**Finding a crystal with a set substitution energy among aluminium-doped crystals that contain germanium**

Among 12 aluminium-doped crystals that contain germanium, we look for one with a substitution energy of 0.414 eV within 0.090 eV. r2SCAN calculations in GPAW 26.7.0 handle one candidate after the other.

The table below shows the change in volume per atom of each candidate, as found in earlier calculations.

| candidate | crystal structure | defect | change in volume (%) |
|---|---|---|---|
| Si3GeO8 | Cmmm | Al-doped, cell of 24 atoms | 1.788 |
| Si4Ge | Cm | Al-doped, cell of 30 atoms | 0.866 |
| SiGe7 | Amm2 | Al-doped, cell of 32 atoms | 0.142 |
| HfGe5N8 | I-4 | Al-doped, cell of 28 atoms | 0.205 |
| Ru4Si3Ge | R3 | Al-doped, cell of 32 atoms | −0.289 |
| Si2Ge3Sn | Pmn2_1 | Al-doped, cell of 24 atoms | 0.884 |
| SiGe5 | C2/m | Al-doped, cell of 24 atoms | 0.546 |
| Si4GeC3 | Pmm2 | Al-doped, cell of 32 atoms | −0.047 |
| Nb3Ge | Pm-3n | Al-doped, cell of 32 atoms | 0.347 |
| Si5Ge6Sn | Pm | Al-doped, cell of 24 atoms | 0.834 |
| Si7Ge | I-42m | Al-doped, cell of 32 atoms | 0.854 |
| GeC | P3m1 | Al-doped, cell of 30 atoms | 0.186 |

Among aluminium-doped crystals that contain germanium, a larger change in volume per atom mostly goes with a higher substitution energy, according to earlier results. The search uses this to pick candidates.

We start with Al-doped GeC, whose substitution energy comes out as 0.065 eV.

Since the value is too low, we move to a larger change in volume per atom and calculate Al-doped Nb3Ge (0.347 %), which yields 0.410 eV.

This is the crystal the search looks for, so the search stops.